Which biaxial strain in the (0001) plane brings the band gap of Al2SeS (P-6m2) to its target value

The question for this part of the work was at what biaxial strain in the (0001) plane the band gap of Al2SeS (P-6m2) comes to 1.148 eV, within 0.020 eV. We answered it with PBE+D3(BJ) calculations in VASP. Our runs are restricted to 0, +1.5, +3 and +4.5 %, which means any answer must come from among these points.

The first run, at +4.5 %, gave 1.027 eV. Since the first result was too low and had come from a setting at the edge of the range, every remaining candidate lay on a single side of it. The search moved to +3 %, and this run gave 1.103 eV. Drawing a straight line through the two most recent results puts the target near +2.1 %. We therefore chose +1.5 %, which is as close as the settings allow, and found 1.188 eV. With the neighbouring settings +1.5 % and +3 % bracketing the target of 1.148 eV but neither result within the tolerance, the search concluded without success. Of the two, +1.5 % came nearest, at 1.188 eV. Linear interpolation between them gives an estimate of about +2.2 %.

The table below lists all runs described so far, in the order in which they were made.

```
strain (%)  band gap (eV)
4.5                 1.027
3                   1.103
1.5                 1.188
```